Finding the thickness of a film with (100) faces that gives KAg2AsO4 (I-42m) a target band gap

The task is to find the thickness of a film with (100) faces at which KAg2AsO4 (I-42m) has a band gap of 1.08 eV, within 0.02 eV. Calculations with r2SCAN in VASP 6.6.1 provide the answer. You can run the calculation only at 5.9, 8.8, 11.8 and 14.7 Å.

At 5.9 Å, the first calculation yields 1.29 eV.

The first value is too high, and the setting behind it already lies at the edge of the range. The remaining candidates all lie on one side, and 8.8 Å comes next. It yields 1.08 eV.

The value is within the tolerance, and the search ends after two runs.